Setting the formation energy of MgZn3O4 (Cmc2_1) through control of share of Zn replaced by Cd

Calculations with r2SCAN in VASP serve to establish the share of Zn replaced by Cd at which MgZn3O4 (Cmc2_1) attains a formation energy of -1.915 eV/atom, within 0.020 eV/atom. The available runs are restricted to the settings 0, 16.7, 66.7, 83.3 and 100 %.

At 0 %, the first run yields -1.981 eV/atom. Because the initial run was made at the extreme setting and its value was too low, the search could continue in one direction only. At 16.7 % the value is -1.906 eV/atom. With this result the target of -1.915 eV/atom is met within the tolerance, and the search ends.